At what share of Si replaced by Sb does Ti2WMoSi4 (Pmm2) attain a density of states near the Fermi level of 0.465 states/eV per atom, to within 0.007 states/eV per atom? Calculations with PBE in VASP are used to answer this. Within this study, a crystal can be evaluated at 0, 6.25, 12.5 and 25 % only.

The first run, at 12.5 %, gives 0.550 states/eV per atom. This is above the target, and a single run does not show in which direction to move. A second run is therefore made at 25 %, giving 0.604 states/eV per atom. The previous step proved to be in the wrong direction, and a run at 6.25 %, on the opposite side, returns 0.497 states/eV per atom. A linear estimate from the two latest runs gives approximately 0.6 %. The nearest available setting is 0 %, where the result is 0.465 states/eV per atom. The result lies within the tolerance, so the search is concluded.